Among 11 crystals of space group P4/mmm, we look for a net spin moment per atom of 1.49 μB with a tolerance of 0.07 μB. The net spin moment per atom of each candidate is calculated with PBE in SIESTA, one at a time. Before these calculations, the structures had been relaxed with PBEsol, which is a different method. From earlier calculations, the density of states near the Fermi level of every candidate is already known:

| candidate | DOS within 0.2 eV of the Fermi level (states/eV per atom) |
|---|---|
| Sr2TiRuO6 | 0.347 |
| Mn2AuIr | 1.010 |
| TiRuBi2O6 | 0.464 |
| FeRuBi2O6 | 0.410 |
| Sr2HfRuO6 | 0.468 |
| Fe5Co2Ni2Pd | 1.078 |
| Co5Si3Ge2 | 0.590 |
| Ni5Pd2Pt | 1.566 |
| La2VZnO6 | 0.299 |
| Mn6AlNiC2 | 0.866 |
| Sr2ZrRuO6 | 0.465 |

Among crystals of space group P4/mmm, a higher density of states near the Fermi level mostly goes with a larger net spin moment per atom, as earlier results show. We use this to choose among the candidates. First, TiRuBi2O6 is calculated. The result is a net spin moment per atom of 0.03 μB. Too low. Following the rule of thumb, we pick Fe5Co2Ni2Pd, with a higher density of states near the Fermi level of 1.078 states/eV per atom. The result is 1.88 μB. Linear estimate from the last two results: density of states near the Fermi level about 0.949 states/eV per atom. The nearest remaining candidate, Mn2AuIr at 1.010 states/eV per atom, gives 1.80 μB. The result is above the target. The next choice is a crystal with a lower density of states near the Fermi level: Co5Si3Ge2, at 0.590 states/eV per atom. It gives 0.28 μB. From the last two results, a straight line points to a density of states near the Fermi level near 0.924 states/eV per atom. Mn6AlNiC2 is nearest among those left, with 0.866 states/eV per atom, and gives 1.03 μB. The search ends here without a match. From the results so far and the rule that guided the search, the wanted crystal should have a density of states near the Fermi level between 0.866 states/eV per atom and 1.010 states/eV per atom. None of the untried candidates falls in that range. The closest result was that of Mn2AuIr, at 1.80 μB.